Goal: find which of 10 crystals of space group P-3m1 has an elastic constant C13 of 61.59 GPa, within 5.00 GPa. The elastic constant C13 is calculated for one candidate at a time with MACE-MPA-0 in MACE. The candidates, with volume per atom as known from earlier calculations:

| candidate | volume per atom (Å³) |
|---|---|
| CoAgSn2 | 20.091 |
| TiTaN2 | 10.399 |
| YGa2InO6 | 12.387 |
| BaMg2Bi2 | 34.647 |
| MgCu2SiO4 | 10.876 |
| HfWN2 | 11.048 |
| LuScGa2O6 | 11.742 |
| HfCdCu2O4 | 14.195 |
| ZnCu2O3 | 9.817 |
| NiRu2 | 13.154 |

For crystals of space group P-3m1, earlier calculations found a lower elastic constant C13 mostly where the volume per atom is larger. The next candidate is picked on that basis.

A first calculation for LuScGa2O6 gives 129.38 GPa. Since the value is too high, CoAgSn2 is tried next for its larger volume per atom of 20.091 Å³. It gives 51.84 GPa. That is below the target, so the next candidate should have a smaller volume per atom: NiRu2, whose volume per atom is 13.154 Å³. It gives 120.08 GPa. The value lies above the target. A larger volume per atom is called for, and HfCdCu2O4, at 14.195 Å³, gives 105.38 GPa. CoAgSn2 gave the closest result, 51.84 GPa. By the rule guiding the search and the results so far, the wanted crystal needs its volume per atom between 14.195 Å³ and 20.091 Å³. No untried candidate is in that window, so the search stops after four runs.